Here we search for the strain along [010] under uniaxial stress that gives TiSi2 (Fddd) a density of 4.284 g/cm³, with a tolerance of 0.006 g/cm³, by running LDA calculations in CP2K. Runs are available at -1.5, -0.75, 0, +0.75 and +1.5 % and at no other settings.

To begin, we try -1.5 %. The result is 4.311 g/cm³. A value that is too high can be corrected with some basic physics: stretching a crystal usually lowers its density. So we move to 0 %. This gives 4.254 g/cm³. Drawing a straight line through the last two results, we expect the target near -0.79 %. We run at -0.75 %, the closest setting we can use, and get 4.283 g/cm³. This lies within the tolerance, so we are done.

To close this part, the following table gathers all the runs in the order they were carried out.

```
strain (%)  density (g/cm³)
-1.5                  4.311
0                     4.254
-0.75                 4.283
```